# Target band gap among crystals of space group I4mm

The aim is to find which of 8 crystals of space group I4mm has a band gap of 2.83 eV, within 0.06 eV. The band gap is calculated with PBEsol in VASP 6.6.1, one candidate at a time. Each candidate's formation energy, as obtained in earlier calculations, is given in the table.

```
candidate   formation energy (eV/atom)
ZrTiSn2O6                      -2.4455
BaCaVO4                        -2.8162
MgGa3Pt                        -0.4157
Mg2ZrTiO6                      -2.8476
YSc2In3N6                      -0.8957
Sr3NbGaO7                      -2.8017
Hf2Ti2CrN5                     -1.6621
GdMn2AlAs                      -0.4503
```

The choice is guided by earlier results for crystals of space group I4mm: where the formation energy is higher, the band gap is mostly smaller.

The first candidate is BaCaVO4, with a band gap of 0.00 eV. This is too low, so a crystal with a lower formation energy is next: Mg2ZrTiO6, at -2.8476 eV/atom. It gives 2.86 eV. The result is within tolerance, and the search ends with this crystal after two runs.